### Searching crystals of space group P6_222 for a chosen density

Which of 12 crystals of space group P6_222 has a density of 2.1 g/cm³, within 0.3 g/cm³? We calculate the density with r2SCAN in VASP 6.6.1, one candidate at a time. Before the search begins, the mean atomic mass is known for every candidate. The table lists these values.

| candidate | mean atomic mass (u) |
|---|---|
| CdTe | 120 |
| TaSi2 | 79 |
| HfO2 | 70 |
| BeF2 | 16 |
| WSi2 | 80 |
| HfSn2 | 139 |
| ZnTe | 96 |
| Mg2Cu | 37 |
| TiO2 | 27 |
| CdF2 | 50 |
| TaGe2 | 109 |
| SiSe2 | 62 |

We can narrow the search with a trend seen in earlier results for crystals of space group P6_222: those with a higher mean atomic mass mostly also have a higher density.

The first candidate is SiSe2, with a density of 3.2 g/cm³.

Since the result is above the target, we look for a lower mean atomic mass. CdF2, at 50 u, gives 2.6 g/cm³.

From a linear estimate, a mean atomic mass of about 40 u should hit the target. Of the remaining crystals, Mg2Cu is closest at 37 u, and its result is 3.5 g/cm³.

Here the rule of thumb fails: the result for Mg2Cu lies further from the target. Other things besides the mean atomic mass matter, and we go on. Since the result is above the target, we look for a lower mean atomic mass. TiO2, at 27 u, gives 2.2 g/cm³.

That is close enough to 2.1 g/cm³, and the search among the crystals is complete.